Which of the crystals that contain cadmium has the wanted elastic constant C11

Among 16 crystals that contain cadmium, which one has an elastic constant C11 of 62.8 GPa (within 2.0 GPa)? We compute candidates singly with PET-OMAD-S+D3(BJ) in UPET. Earlier calculations supply the volume per atom for all candidates. We list them in the table below.

\begin{tabular}{lr}
\hline
candidate & volume per atom (Å³) \\
\hline
CdSe (zinc blende) & 27.256 \\
CdS (wurtzite) & 24.041 \\
ZnCd2HgS4 (P3m1) & 22.752 \\
Be3CdSe3S (R3m) & 18.167 \\
NaInCd2Se4 (I-42m) & 28.105 \\
InCd2CuSe4 (I-42m) & 25.192 \\
CdTe (wurtzite) & 32.965 \\
MgCdHgS3 (P3m1) & 23.454 \\
Cd5Te2Se2S (R3m) & 28.736 \\
Cd6SeS5 (P-4m2) & 24.542 \\
Cd6TeSe3S2 (P3m1) & 27.008 \\
NaCdP (P6\_3mc) & 23.595 \\
Zn2Cd2TeS3 (P3m1) & 23.111 \\
ZnCdSe2 (P3m1) & 24.371 \\
ZnCdTe2 (P3m1) & 29.885 \\
Mg2ZnCdTe4 (P3m1) & 30.946 \\
\hline
\end{tabular}

Earlier results for crystals that contain cadmium show that those with a larger volume per atom mostly have a lower elastic constant C11. We use this to guide the choice. The search begins with NaCdP and obtains 105.1 GPa. Too high, so we turn to a larger volume per atom and pick CdTe (32.965 Å³). The result is 61.5 GPa. The result satisfies the target 62.8 GPa, so the search ends here. It takes two runs.